**The density of ZrTi2MoC4 (C2/m) as a function of biaxial strain in the (001) plane**

Calculations with PBEsol in GPAW serve to find the biaxial strain in the (001) plane that brings the density of ZrTi2MoC4 (C2/m) to 6.440 g/cm³, to within 0.010 g/cm³. Calculations are available only at 0, +0.75, +1.5 and +2.25 %, so the answer must be chosen from these settings.

A first calculation at 0 % yields 6.485 g/cm³. Because stretching a crystal usually lowers its density, a value that is too high calls for a move to +1.5 %. That setting gives 6.343 g/cm³. The last two points, joined by a straight line, meet the target at roughly +0.48 %. The closest available setting is +0.75 %, with a result of 6.414 g/cm³. The target of 6.440 g/cm³ falls between the results for the neighbouring settings 0 % and +0.75 %, yet both miss it by more than the tolerance. The nearest result is 6.414 g/cm³ for +0.75 %. Linear interpolation places the target at about +0.48 %.

The following table summarizes every run in the sequence in which it was carried out.

```
strain (%)  density (g/cm³)
0                     6.485
1.5                   6.343
0.75                  6.414
```